The target is a density of 9.23 g/cm³ for Pd2Ru3Si3Ge2 (Cmmm), with a tolerance of 0.01 g/cm³. The setting varied is the pressure. Each run uses r2SCAN in VASP 6.6.1. Calculations are available only at 0, 1.5, 3 and 4.5 GPa.

Run 1 is at 1.5 GPa and gives 9.21 g/cm³.

A result that is too low calls for a change of setting. The change is chosen because pressure raises the density. 4.5 GPa is taken next. It yields 9.33 g/cm³.

The target lies between the results at 1.5 GPa and 4.5 GPa. The next run is at 3 GPa, between the two. It gives 9.27 g/cm³.

The search ends without a match. The results for the adjacent settings 1.5 GPa and 3 GPa bracket the target of 9.23 g/cm³. Both miss the tolerance. The nearer result is 9.21 g/cm³, from 1.5 GPa. A straight line between them crosses the target at about 2.0 GPa.

The runs described above are listed below in the order in which they were made.

| pressure (GPa) | density (g/cm³) |
|---|---|
| 1.5 | 9.21 |
| 4.5 | 9.33 |
| 3 | 9.27 |